# Target longitudinal speed of sound of BP (zinc blende): determination of the share of P replaced by N

At which share of P replaced by N does the longitudinal speed of sound of BP (zinc blende) reach 12.2 km/s, within 0.2 km/s? Calculations with PBEsol in VASP answer this. Calculations are available only at 0, 33.3, 66.7 and 100 %.

A first run at 66.7 % yields 13.5 km/s.

Since the result is too high and the direction is not yet known, a second run at 100 % follows, giving 16.1 km/s.

Since the last step led away from the target, the search turns to 33.3 %, giving 12.1 km/s.

This meets the target within the tolerance, and no further runs are needed.

Exactly 12.2 km/s lies at about 35.7 %, by interpolation between runs.